The pressure at which the longitudinal speed of sound of AlP (zinc blende) equals 7.98 km/s, to within 0.02 km/s, is found by calculations in Quantum ESPRESSO 7.5 with PBEsol. The calculations are restricted to the settings 0, 2, 4, 6 and 8 GPa.

The search begins at 0 GPa, where the value is 7.93 km/s.

The first run, made at the end of the available range, gave too low a value. This leaves the settings on one side only. Of these, 2 GPa is next, and it yields 8.05 km/s.

Between 0 GPa and 2 GPa there is no further setting, and the target 7.98 km/s falls between their results. Neither is within the tolerance. The best available setting is 0 GPa, which gives 7.93 km/s. Interpolating linearly gives an estimate of about 0.8 GPa.